Dependence of the density of AlN (rock salt) on share of Al replaced by In

Calculations with PBEsol, performed in Quantum ESPRESSO, are used to determine the share of Al replaced by In at which AlN (rock salt) attains a density of 6.63 g/cm³, within 0.20 g/cm³. No settings other than 0, 25, 50, 75 and 100 % are accessible to calculation.

A first calculation at 0 % gives a value of 4.12 g/cm³. The value from the first run was too low, and that run already used an extreme setting. So the search can only go one way. 25 % comes next and gives 5.44 g/cm³. A straight line through the last two runs reaches the target at about 48 %. The nearest available setting, 50 %, gives 6.57 g/cm³. This result lies within the tolerance, and the search ended.